It was to be found which of 8 sheets that contain rhenium reaches a density of states near the Fermi level of 0.523 states/eV per atom, within 0.006 states/eV per atom. For this, the candidates were calculated one at a time with rev-vdW-DF2, using CP2K. The table below gives the mean nearest-neighbour distance for each candidate, as obtained in earlier calculations.

| candidate | form | mean nearest-neighbour distance (Å) |
|---|---|---|
| ReMoS4 | single layer | 2.39 |
| TiReSe4 | single layer | 2.53 |
| ReW2MoS8 | single layer | 2.41 |
| ReWTe3S | single layer | 2.56 |
| ReWSe4 | single layer | 2.53 |
| ReTeS | 4 layers | 2.52 |
| ReMoTe4 | single layer | 2.73 |
| ReMoSe2S2 | 2 layers | 2.44 |

For sheets that contain rhenium, a larger mean nearest-neighbour distance has been found in earlier results to go mostly with a lower density of states near the Fermi level. The choice was guided by this.

The first candidate taken was ReW2MoS8, and its density of states near the Fermi level came out as 0.511 states/eV per atom. To bring the result up, ReMoS4 was taken next, as its mean nearest-neighbour distance of 2.39 Å is smaller. It gave 0.524 states/eV per atom. With this value the target of 0.523 states/eV per atom is reached within the tolerance, and this crystal was taken as the answer after two runs.